Among 10 crystals that contain barium, a crystal is sought whose band gap equals 2.78 eV to within 0.10 eV. Candidates are calculated one after the other with PBE in Quantum ESPRESSO 7.5. All values refer to crystal structures that had been relaxed with LDA in an earlier step.

The known mean atomic masses of the candidates are listed in the table below.

```
candidate            mean atomic mass (u)
Ba2AgAuAs2 (P-6m2)                  121.6
CsBa2 (P6_3/mmc)                    135.9
BaSrTi2O6 (R3m)                      41.7
Ba4Se3S5 (P1)                        78.9
Ba2HfTiO6 (Pmm2)                     59.7
Ba2ZrTiO6 (Amm2)                     51.0
Ba2HfTiO6 (P4/mmm)                   59.7
BaCuP (P6_3/mmc)                     77.3
Ba3NaSbO6 (R-3c)                     59.3
Ba6Na2BiSbO12 (R-3)                  63.3
```

Among crystals that contain barium, a higher mean atomic mass has mostly gone with a smaller band gap in earlier results, and the search makes use of this.

For Ba2AgAuAs2, the first candidate, the calculated band gap is 0.00 eV. This is too low, so a crystal with a lower mean atomic mass is taken next: Ba2ZrTiO6, whose mean atomic mass is 51.0 u. It gives 2.83 eV. The search is complete, since this crystal meets the target, 2.78 eV.